**Screening sheets that contain tin for a given electron affinity**

The task is to find, among 12 sheets that contain tin, one whose electron affinity is 1.69 eV to within 0.10 eV. Each candidate is calculated in turn with r2SCAN+D3(BJ) in VASP. Keep in mind that the structures were not relaxed with the same method: the relaxation was done with PBE+D3(BJ). Before starting, it helps to look at what is already known. The band gap of each candidate has been calculated before and is given below.

```
candidate,form,band gap (eV)
SnSeS,single layer,1.2
GeSn3Se8,2 layers,0.5
SnPb3I8,single layer,2.6
SnO2,3 layers,2.6
SnSe2,single layer,1.0
SnS2,"parallel, S over Sn",1.7
MgSn2O3,2 layers,1.3
Mg2SnBr6,2 layers,3.1
Sn3Se2S4,2 layers,1.2
Na2SnH6O6,2 layers,4.4
BaSnF4,2 layers,3.8
SnPbO2,2 layers,1.9
```

Among sheets that contain tin, a larger band gap has mostly gone with a smaller electron affinity in earlier results. This tells us where to look first. The first candidate is Mg2SnBr6, and its electron affinity comes out as 3.39 eV. To bring the result down, we pick a crystal with a larger band gap, namely Na2SnH6O6 at 4.4 eV. The calculation gives 1.73 eV. This result agrees with 1.69 eV within the tolerance, and the search ends with this crystal after two runs.